### Among crystals that contain zinc, one crystal with the wanted Debye temperature

Calculations with rigid-ion Morse in LAMMPS are made for one candidate after another, to find which of 14 crystals that contain zinc has a Debye temperature of 577.9 K within 10.0 K.

Known values of the mean atomic mass for the candidates are as follows.

| candidate | structure | mean atomic mass (u) |
|---|---|---|
| MgZn5O6 | P3m1 | 37.27 |
| MgZn2O3 | P3m1 | 33.84 |
| CaZn5O6 | R3 | 38.58 |
| Zn2SiSnO6 | R-3 | 37.35 |
| MgZnSi2O6 | Cm | 24.18 |
| SrZnSn2O6 | P4/mmm | 48.64 |
| Zn4SiSnO8 | I-4 | 38.31 |
| CaZn6O7 | Imm2 | 38.88 |
| MgZnAl4O8 | F-43m | 23.26 |
| Mg3ZnSi2O8 | P-3m1 | 23.03 |
| Zn2SiSnO6 | P2_1/c | 37.35 |
| Mg4Zn3O7 | C2/m | 28.95 |
| Ti2MnZnO6 | R3 | 31.20 |
| MgZn4O5 | R3m | 36.58 |

Previous calculations on crystals that contain zinc show a tendency for the Debye temperature to be lower when the mean atomic mass is higher, and this informs the selection.

First, Mg4Zn3O7 is calculated, giving 711.7 K. As the value is above the target, MgZn5O6 is tried next, having a higher mean atomic mass (37.27 u). It yields 394.7 K. From a straight line through the last two points, a mean atomic mass of about 32.46 u is expected to meet the target. Ti2MnZnO6 comes closest at 31.20 u and gives 576.2 K. With the target at 577.9 K, this result is close enough, and the search concludes with this crystal.